Aim of this experiment: find, among 10 crystals that contain carbon, one with an effective electron mass of 0.355 mₑ (tolerance 0.020 mₑ). Method: PBE in VASP, one candidate after the other.

The following table gives, for each candidate, the band gap as found in earlier calculations.

```
candidate           band gap (eV)
Si4Ge3CO16 (C2)               4.3
Si5GeSnC5 (R3)                1.6
Si2SnCO8 (C2)                 2.9
Na2ScPCO7 (P2_1/m)            4.5
Si8GeSnC10 (C222)             1.3
Si7SnC8 (Pm)                  1.5
Si5C3 (C2/c)                  0.4
SiGeCO6 (P2)                  4.2
Ca4CSI2 (C2/m)                0.9
Si3GeC2 (C222_1)              0.3
```

Earlier results for crystals that contain carbon show that those with a larger band gap mostly have a larger effective electron mass. This guides the choice of the next candidate.

Run 1: Si2SnCO8, which gives 0.671 mₑ. The value exceeds the target. A candidate with a smaller band gap is Si5GeSnC5 (1.6 eV), and its result is 0.357 mₑ. Hence this crystal is the one we set out to find, and the search ends.